Using AM05 in SIESTA 5.4.2, I looked for the strain along [001] under uniaxial stress at which the volume per atom of GaInCu2Se4 (I-42m) equals 23.66 Å³ to within 0.01 Å³. I could only run the calculations at 0, +0.75, +1.5 and +2.25 %, so the answer has to come from those settings.

The first calculation, at 0 %, comes out at 23.58 Å³. So far the value was too low. It is well established that stretching a crystal usually gives it more volume, so the next setting to try was +0.75 %, and it gave 23.62 Å³.

The linear estimate from the last two runs is about +1.50 %. The nearest setting I can use is +1.5 %, which gives 23.66 Å³. That is close enough to the target of 23.66 Å³, so the search ends after three runs.

The following table collects each of the runs mentioned so far, from first to last.

```
strain (%)  volume per atom (Å³)
0                          23.58
0.75                       23.62
1.5                        23.66
```